In this example we have 10 films with (11-20) faces and want to find one whose ionisation energy is 5.17 eV, within 0.05 eV. The ionisation energy is calculated for one candidate at a time, using rSCAN in VASP 6.6.1. The structures used here were not relaxed with the same method but had been relaxed beforehand with PBEsol. Earlier calculations have already provided the band gap for every candidate, as shown in the table below.

```
candidate          crystal structure    film  band gap (eV)
Al2AsP(11-20)                    R3m  11.8 Å           1.38
ScAlN2(11-20)                   R-3m   9.1 Å           1.28
Ge2SnTe2Se(11-20)               P3m1   4.2 Å           0.82
AlGaSbAs(11-20)                  R3m  12.6 Å           0.91
ZnHgSeS(11-20)                  P3m1  10.1 Å           1.39
AlInAs2(11-20)                   R3m   8.3 Å           1.45
Mg4TeS3(11-20)                  P3m1   8.3 Å           3.04
Al2PN(11-20)                     R3m  10.3 Å           1.15
GaAlSb2(11-20)                   R3m  13.0 Å           0.77
LiAlO2(11-20)                   R-3m   7.0 Å           3.85
```

Earlier work on films with (11-20) faces shows a trend that helps here, since a larger band gap tends to come with a higher ionisation energy. Following this trend, we can pick the next candidate more sensibly.

To get started, we calculate Ge2SnTe2Se(11-20) and obtain 4.78 eV. Since the result is too low, the next candidate should have a larger band gap. ZnHgSeS(11-20), at 1.39 eV, gives 5.93 eV. A linear estimate from the last two results gives a band gap of about 1.01 eV. The closest remaining candidate is AlGaSbAs(11-20), at 0.91 eV. The result is 5.09 eV. This is too low, so we next try a crystal with a larger band gap: Al2PN(11-20), whose band gap is 1.15 eV. It gives 5.14 eV. That is close enough to 5.17 eV, which makes this crystal the one we wanted. We needed four runs to find it.